Which of 14 crystals that contain terbium has a volume per atom of 16.9 Å³, to within 0.7 Å³? To answer this, candidates are calculated one after another with PET-OMat-S in UPET 0.3.1.

The following table gives the known mean atomic mass for every candidate.

```
candidate        structure  mean atomic mass (u)
TbYZr2Cu4Ru4          P3m1                 90.73
TbCoAgB2             I-4m2                 69.47
TbNiSb        half-Heusler                113.13
TbCo2Ni3              Cmmm                 75.48
TbAl4                 Imma                 53.37
TbYZn4              P6/mmm                 84.89
TbTe               WC type                143.26
TbLuTe2               R-3m                147.28
TbO              rock salt                 87.46
TbInCu               P-62m                112.43
TbBi             rock salt                183.95
TbN              rock salt                 86.47
TbTe             rock salt                143.26
TbNi2B2C            I4/mmm                 51.66
```

Since earlier results for crystals that contain terbium show a larger volume per atom mostly where the mean atomic mass is higher, the candidates are chosen with this in view. The first calculation, for TbNiSb, gives 21.5 Å³. As the result exceeds the target, the next candidate should have a lower mean atomic mass. TbO, at 87.46 u, is chosen and yields 14.2 Å³. The last two results, joined by a straight line, point to a mean atomic mass of about 96.95 u. Calculation for the nearest remaining candidate, TbYZr2Cu4Ru4 with 90.73 u, returns 16.7 Å³. The search among the crystals is therefore complete, with this crystal meeting the target of 16.9 Å³.